This section finds the share of Zn replaced by Hg at which ZnTe (P6_422) has a volume per atom of 29.596 Å³, within 0.300 Å³. The runs use r2SCAN in the unnamed code. The available runs are limited to 0, 33.3, 66.7, 83.3 and 100 %.

A first run is made at 33.3 %. The result is 27.725 Å³.

The value is too low. The direction is not yet known. A second run at 66.7 % gives 29.655 Å³.

That is within the tolerance, so no further run is needed.

By interpolation between the runs, 29.596 Å³ itself would lie at about 65.7 %.